The task is to find, among 8 crystals of two elements, a crystal with a Fermi velocity of 4.2 ×10⁵ m/s, give or take 0.1 ×10⁵ m/s. Calculations with rev-vdW-DF2, carried out in Quantum ESPRESSO, are made for one candidate after another. Before these calculations, the crystal structures had been relaxed with a different method, namely PBE+D3(BJ).

For each candidate, the mean atomic mass is known in advance, as shown in the following table.

\begin{tabular}{lrr}
\hline
candidate & structure & mean atomic mass (u) \\
\hline
PtTe & R-3m & 161.3 \\
ZrTe2 & CdI2 type & 115.5 \\
TiSe2 & CdI2 type & 68.6 \\
MoS2 & CdI2 type & 53.4 \\
PtSe2 & CdI2 type & 117.7 \\
VS2 & CdI2 type & 38.4 \\
NbS2 & CdI2 type & 52.3 \\
TiS2 & CdI2 type & 37.3 \\
\hline
\end{tabular}

Among crystals of two elements, a higher mean atomic mass has mostly gone together with a higher Fermi velocity in earlier results, and the search uses this to decide which candidate to try.

Taking PtSe2 first, we obtain 4.5 ×10⁵ m/s.

Because the last value is too high, the next candidate should have a lower mean atomic mass. ZrTe2, at 115.5 u, is chosen and yields 5.2 ×10⁵ m/s.

With ZrTe2, the value moved away from the target rather than toward it. This shows that the mean atomic mass is not the only factor, and the search goes on. Being above the target, the result points toward a lower mean atomic mass, so we calculate TiSe2 (68.6 u) and find 4.2 ×10⁵ m/s.

With that, the search is over, since this crystal matches the target within the tolerance after three runs.